On the dependence of the mean nearest-neighbour distance of CdSe (wurtzite) on biaxial strain in the (10-10) plane

At which biaxial strain in the (10-10) plane does the mean nearest-neighbour distance of CdSe (wurtzite) reach 2.6494 Å, within 0.0008 Å? Calculations with r2SCAN in VASP are used to answer this. Calculations are available at -1, 0, +1 and +2 % and at no other settings.

The search opens with a run at 0 %, which gives 2.6573 Å. So far the result is too high. It is known that stretching a crystal usually moves its atoms apart, and this points the search toward -1 %. The value there is 2.6492 Å. This lies within the tolerance of the target, and the search ends after two runs.